# A crystal with a target formation energy among crystals that contain arsenic

I looked for a crystal among 10 crystals that contain arsenic with a formation energy of -1.59 eV/atom within 0.05 eV/atom, calculating one candidate at a time with PBE+U in VASP. Previous calculations provide the volume per atom for all candidates, as follows:

| candidate | volume per atom (Å³) |
|---|---|
| FeCo2As2O9 (I4cm) | 14.8 |
| Ni2BiAsO6 (Cmcm) | 13.3 |
| MnPb4As3O13 (R3m) | 12.9 |
| MnAgAsO4 (P-1) | 14.2 |
| LiNiAsO4 (Pnma) | 11.0 |
| GaFe2AsO6 (R3) | 11.0 |
| GdPd4As6 (C2/c) | 20.0 |
| LiFeAsO4 (Pnma) | 11.7 |
| GdPdPtAs2 (P4/nmm) | 19.5 |
| Ca2CrAs2O9 (P2_1/m) | 13.3 |

Earlier results for crystals that contain arsenic show that those with a larger volume per atom mostly have a higher formation energy. I used this to choose the candidates.

First candidate: GdPd4As6, giving -0.48 eV/atom.

The result is above the target, so I took Ni2BiAsO6, with a smaller volume per atom of 13.3 Å³. It gives -1.52 eV/atom.

The last two results give a linear estimate of about 12.8 Å³ for the volume per atom. Among the remaining candidates, MnPb4As3O13 is nearest at 12.9 Å³. It gives -1.63 eV/atom.

That meets the target of -1.59 eV/atom, and the search stops after three runs.